Matching a wanted effective hole mass among crystals of three elements

Among 9 crystals of three elements, I looked for an effective hole mass of 0.60 mₑ to within 0.06 mₑ, calculating one candidate at a time with r2SCAN in GPAW.

Earlier calculations already give the minimum direct gap of each candidate, and I have collected them in the table below.

| candidate | structure | minimum direct gap (eV) |
|---|---|---|
| Cs3AuSe | P6_3/mmc | 2.121 |
| SnCN2 | R-3m | 1.696 |
| NaCaP | P-62m | 1.749 |
| Al2Ga3Sb5 | C2 | 1.053 |
| ZnHgSe2 | P3m1 | 0.309 |
| VAg3O4 | C2/c | 1.452 |
| AlBP2 | P-4m2 | 1.046 |
| CsZnCl3 | cubic perovskite | 2.307 |
| Si3CO8 | P3 | 6.484 |

Among crystals of three elements, earlier results suggest that a larger minimum direct gap mostly goes with a larger effective hole mass. That gave me a way to choose.

I started with Cs3AuSe, which gives 3.09 mₑ.

The result is above the target, so I picked ZnHgSe2, whose minimum direct gap is smaller at 0.309 eV. It gives 0.11 mₑ.

Drawing a straight line through the last two results, I expect the target near a minimum direct gap of 0.607 eV. The closest candidate left is AlBP2, at 1.046 eV, which gives 0.32 mₑ.

That is too low, so next comes a crystal with a larger minimum direct gap: NaCaP, with 1.749 eV. It gives 0.53 mₑ.

The window I ended up with runs from 1.749 eV to 2.121 eV. That is where the minimum direct gap of the crystal I wanted ought to fall, given the rule I followed and the numbers from four runs. But none of the candidates I had yet to try has a minimum direct gap inside it. The closest was NaCaP, at 0.53 mₑ.